The task is to pick, from 12 films with (101) faces that contain oxygen, the one whose ionisation energy is 4.7 eV within 0.1 eV. We work through the candidates one by one, using r2SCAN in the unnamed code. Before we start, it helps to look at the mean nearest-neighbour distance of each candidate, which is known from earlier calculations.

| candidate | crystal structure | film | mean nearest-neighbour distance (Å) |
|---|---|---|---|
| YVO4(101) | I4_1/a | 9.1 Å | 1.7977 |
| CaWO4(101) | I4_1/a | 9.5 Å | 1.8748 |
| Bi2TeO2(101) | I4/mmm | 3.8 Å | 2.3033 |
| GeO2(101) | rutile | 12.1 Å | 1.8193 |
| HfGeO4(101) | I4_1/a | 13.2 Å | 1.8174 |
| HfO2(101) | P4_2/nmc | 5.8 Å | 2.0776 |
| ZrO2(101) | P4_2/nmc | 11.8 Å | 2.0666 |
| TiO2(101) | I4_1/amd | 3.5 Å | 1.8297 |
| Sr3Al2O6(101) | I4/mmm | 7.4 Å | 2.0152 |
| HfSnO4(101) | I4_1/amd | 9.7 Å | 1.9526 |
| LaZnPO(101) | P4/nmm | 7.3 Å | 2.3303 |
| SiO2(101) | P4_12_12 | 4.1 Å | 1.6254 |

For films with (101) faces that contain oxygen, earlier results suggest that a larger mean nearest-neighbour distance usually goes with a lower ionisation energy. This helps us decide which candidate to try.

Starting with SiO2(101), we get an ionisation energy of 8.7 eV. The result is above the target. Following the rule of thumb, we move to a larger mean nearest-neighbour distance and choose HfO2(101) (2.0776 Å), which gives 6.9 eV. We are above the target, so we go to LaZnPO(101), whose mean nearest-neighbour distance of 2.3303 Å is larger. This gives 3.0 eV. If the mean nearest-neighbour distance and the result were linked by a straight line, the target would sit at about 2.2201 Å. We choose Bi2TeO2(101), whose mean nearest-neighbour distance of 2.3033 Å is closest, and get 4.7 eV. We are now close enough to the target of 4.7 eV, and this crystal is the one we wanted.